At which biaxial strain in the (001) plane does the minimum direct gap of W2Mo2SeS7 (Pm) reach 1.44 eV, within 0.01 eV? I answer this with vdW-DF2 calculations in SIESTA 5.4.2. For the structures themselves I relied on a prior relaxation with r2SCAN+D3(BJ). Runs are available at -2.4, -1.6, -0.8 and 0 % and at no other setting.

At -0.8 %, the first result is 1.46 eV. Too high, but from one point I do not know which way to move. A second run at -1.6 % gives 1.43 eV. This meets the target of 1.44 eV within the tolerance, and the search stops.